# Target volume per atom for Zn2SeS (P-4m2): search over biaxial strain in the (001) plane

For Zn2SeS (P-4m2), the biaxial strain in the (001) plane is varied until the volume per atom comes to 20.967 Å³ within 0.040 Å³. Runs use GPAW with r2SCAN+D3(BJ). Runs are possible only at 0, +1.5, +3 and +4.5 %.

A first run at +1.5 % yields 20.887 Å³. It is known that stretching a crystal usually gives it more volume. As the value so far is too low, +4.5 % is chosen next and yields 21.276 Å³. The target is bracketed by +1.5 % and +4.5 %. A run at +3 %, in between, gives 21.097 Å³. The search ends without a match: the results for +1.5 % and +3 %, adjacent settings, lie on either side of 20.967 Å³, yet both miss the tolerance. +1.5 % comes closest, giving 20.887 Å³. Interpolating linearly between them gives about +2.1 %.